For Cd8SeS7 (P3m1), the strain along [1-100] under uniaxial stress is sought at which the minimum direct gap comes to 0.855 eV (within 0.009 eV). Calculations with PBE+D3 in VASP were used for this. All structures were relaxed with LDA before these calculations were carried out. The available settings are limited to 0, +1.5, +3 and +4.5 %.

Starting at +3 %, the result is 0.783 eV. As the result is too low and the direction is not yet clear from one point, +4.5 % was tried as well. This gives 0.727 eV. The linear estimate based on the last two points is about +1.1 %. Since +1.5 % is the nearest setting that can be used, it was run next and yields 0.832 eV. The last step went the right way but not far enough, so 0 % is tried next. It gives 0.875 eV. The closest result is 0.875 eV, obtained with 0 %, and it is still outside the tolerance. The target of 0.855 eV lies between the results for 0 % and +1.5 %, which are neighbouring settings, so no further setting can be tried. Linear interpolation gives about +0.7 % as the point where the target would be reached.

A summary of all runs, in the order of execution, is given here.

| strain (%) | minimum direct gap (eV) |
|---|---|
| 3 | 0.783 |
| 4.5 | 0.727 |
| 1.5 | 0.832 |
| 0 | 0.875 |